## Screening crystals of space group Pa-3 for a chosen lattice parameter a

Among 14 crystals of space group Pa-3, one with a lattice parameter a of 5.313 Å, within 0.080 Å, is sought. Candidates are calculated one at a time with LDA in VASP 6.6.1.

The candidates and their known mean atomic mass are as follows:

```
candidate  mean atomic mass (u)
TaO2                       71.0
AlAs                       51.0
MgF2                       20.8
PbO2                       79.7
TaS2                       81.7
MgH2                        8.8
MnS2                       39.7
InHO2                      37.0
PtSb2                     146.2
SnSe2                      92.2
TaTe2                     145.4
IrO2                       74.7
TaSe2                     113.0
PtSe2                     117.7
```

In earlier results for crystals of space group Pa-3, mean atomic mass and lattice parameter a mostly rise together, a higher mean atomic mass coming with a larger lattice parameter a. The next candidate is chosen accordingly.

First comes TaO2, which gives 5.004 Å. The value is too low, so SnSe2 is tried next for its higher mean atomic mass of 92.2 u. It gives 6.924 Å. The last two results, joined by a straight line, suggest a mean atomic mass of about 74.4 u. Among the rest, IrO2 (74.7 u) is nearest. It gives 4.849 Å. A straight line through the last two results puts the target at a mean atomic mass of about 78.6 u. Of the crystals left, PbO2 comes nearest (79.7 u), and it gives 5.332 Å. This crystal is the one looked for, found after four runs.